The question is which thickness of a film with (111) faces brings the mean nearest-neighbour distance of CeAl3 (Cu3Au type) to 2.99 Å, within 0.01 Å. Calculations with PET-OMat-S in UPET answer it. The set of possible settings is limited to 5, 9.9, 14.9 and 19.9 Å.

At 14.9 Å, the first result is 2.96 Å. The value falls short of the target. One run cannot show which way to go. A second run at 5 Å gives 2.87 Å. The result moved away from the target. So the search turns to 19.9 Å, on the opposite side. The result is 2.99 Å. The value falls inside the tolerance. The search took three runs in all.